Question: which of 13 crystals that contain tungsten has an effective electron mass of 0.66 mₑ, within 0.03 mₑ? We calculate the effective electron mass with LDA in GPAW 26.7.0, one candidate at a time.

Known band gaps of the candidates, from earlier calculations:

\begin{tabular}{lrr}
\hline
candidate & structure & band gap (eV) \\
\hline
WTeS & R3m & 0.508 \\
W3MoSe6S2 & P3m1 & 0.513 \\
WMoTe2S2 & Cm & 0.894 \\
W2Te2SeS & P3m1 & 0.341 \\
BeWO4 & F-43m & 4.885 \\
WMoTeS3 & P3m1 & 0.452 \\
BaW2PbO8 & I-4 & 3.521 \\
WMoPb2O8 & I-4 & 2.599 \\
WMoO4 & P-6m2 & 0.383 \\
GaWBiO6 & P312 & 1.418 \\
WSe2 & P6\_3/mmc & 0.840 \\
WAs2O7 & P2\_1/c & 2.619 \\
WMoSe4 & P-6m2 & 0.752 \\
\hline
\end{tabular}

Earlier results for crystals that contain tungsten show that those with a larger band gap mostly have a larger effective electron mass. That guides the choice here.

The first run, for BeWO4, gives 2.56 mₑ.

Too high. So next a crystal with a smaller band gap: W2Te2SeS, whose band gap is 0.341 eV. It gives 0.51 mₑ.

A straight line through the last two results puts the target at a band gap of about 0.673 eV. Of the candidates left, WMoSe4 comes nearest, at 0.752 eV, and gives 0.47 mₑ.

WMoSe4 moves us away from the target instead of toward it. The band gap alone does not settle it. We go on searching. Since that is too low, we pick a crystal with a larger band gap, namely WMoTe2S2 at 0.894 eV. It gives 0.51 mₑ.

Since that is too low, we pick a crystal with a larger band gap, namely WMoPb2O8 at 2.599 eV. It gives 0.99 mₑ.

Linear estimate from the last two results: a band gap of about 1.427 eV. The closest remaining candidate is GaWBiO6 (1.418 eV). Result: 0.64 mₑ.

That matches the target of 0.66 mₑ, so this crystal is the one, found after six runs.